Aim of this experiment: find the biaxial strain in the (001) plane that brings the in-plane stress of Hf2Ti3N5 (Immm) to -6.683 GPa (tolerance 1.000 GPa). Method: r2SCAN, as implemented in VASP 6.6.1. Each run must use one of the settings -1.6, -0.8, +0.8 and +1.6 %. Other settings are not available.

We begin with -0.8 %, which yields -4.641 GPa. Known from physics: more stretching needs more tensile stress. With the current value too high, the search moves to -1.6 % and obtains -9.660 GPa. Between -1.6 % and -0.8 % there is no further setting to try. Their results bracket the target of -6.683 GPa, but neither lies within the tolerance, so the search stops here. We report -0.8 % as the closest, with -4.641 GPa, and note that a linear interpolation places the target at about -1.13 %.